Using optB88-vdW in CP2K 2026.2, we searched among 11 sheets that contain selenium for one whose electron affinity is 4.995 eV, allowing a deviation of 0.090 eV, and calculated the candidates one by one. Earlier calculations have already given the band gap for every candidate, and these values are collected in the following table.

\begin{tabular}{lrr}
\hline
candidate & form & band gap (eV) \\
\hline
PtSnSe4 & 2 layers & 0.64 \\
ZrHfSe2S2 & single layer & 0.76 \\
Sb2Se3 & parallel, Se over Sb & 0.41 \\
GaSe & single layer & 1.73 \\
Pb8SeS7 & single layer & 1.74 \\
W2Se3S & 2 layers & 1.23 \\
PtSe2 & 3 layers & 0.18 \\
Pb2SeS & single layer & 1.55 \\
Mo2SeS3 & 2 layers & 1.03 \\
PtSeS & 4 layers & 0.33 \\
W3Se4S2 & single layer & 1.63 \\
\hline
\end{tabular}

Since earlier work on sheets that contain selenium found that a larger band gap usually accompanies a smaller electron affinity, the candidates were chosen with this in mind. A first calculation, for Sb2Se3, yielded an electron affinity of 5.143 eV. The result was too high. We therefore chose a candidate with a larger band gap, PtSnSe4 with 0.64 eV, and obtained 4.939 eV. The search therefore stopped with this crystal as the one being looked for.